The volume per atom of Mn2Fe3Ni7 (Fmmm) is to be brought to 11.466 Å³, within 0.010 Å³, by varying the biaxial strain in the (001) plane. Each run is an MEAM calculation in LAMMPS 22 Jul 2025. The accessible settings are limited to -1, -0.5, 0, +0.5 and +1 %.

The search starts at +1 %, which gives 11.615 Å³. +0.5 % is chosen next, because the value is too high and stretching a crystal usually gives it more volume. It gives 11.542 Å³.

By a straight line through the last two points, the target lies at about −0.02 %. 0 % is nearest and gives 11.470 Å³. This matches the target of 11.466 Å³ within the tolerance, so the search ends after three runs.